**Finding the strain along [001] under uniaxial stress that gives MgF2 (rutile) the wanted lattice thermal conductivity at 300 K**

This entry searches for the strain along [001] under uniaxial stress at which the lattice thermal conductivity at 300 K of MgF2 (rutile) is 18.90 W/(m K), allowing 0.20 W/(m K). PBEsol calculations in GPAW supply the values. For reference, the settings that can be run are -2, -1, 0, +1 and +2 %. Values in between cannot be computed directly.

At 0 % the result is 19.73 W/(m K). That is higher than wanted. A second run at +1 %, to find the direction, gives 18.90 W/(m K). With this result inside the tolerance, the search is complete after two runs.